At which biaxial strain in the (001) plane does the mean nearest-neighbour distance of ZrTiPb2O6 (P4mm) reach 2.061 Å, within 0.002 Å? r2SCAN calculations in VASP answer this. The entries for this crystal cover -1.2, 0, +1.2 and +2.4 % and no other settings.

A first calculation at +2.4 % yields 2.093 Å. The last result is too high. As stretching a crystal usually moves its atoms apart, the next candidate is +1.2 %, whose run gives 2.082 Å.

The last two results, joined by a straight line, point to about -1.1 %. At -1.2 %, the nearest setting, the result is 2.060 Å. This satisfies the tolerance. No more settings are tried.